## Setting the biaxial strain in the (0001) plane for a target volume per atom in ScFe2 (P6_3/mmc)

The task is to find the biaxial strain in the (0001) plane at which ScFe2 (P6_3/mmc) has a volume per atom of 13.780 Å³, within 0.030 Å³. Calculations with PBEsol, run in GPAW, provide the answer. The available runs cover -1, 0, +1 and +2 % and nothing in between.

Starting from +1 %, the calculation gives 13.604 Å³. The value so far is too low. Since stretching a crystal usually gives it more volume, the next setting to try is +2 %, which gives 13.784 Å³. This result falls inside the tolerance, and the search stops here. Exactly 13.780 Å³ would lie at about +1.98 %, judging by interpolation between the runs.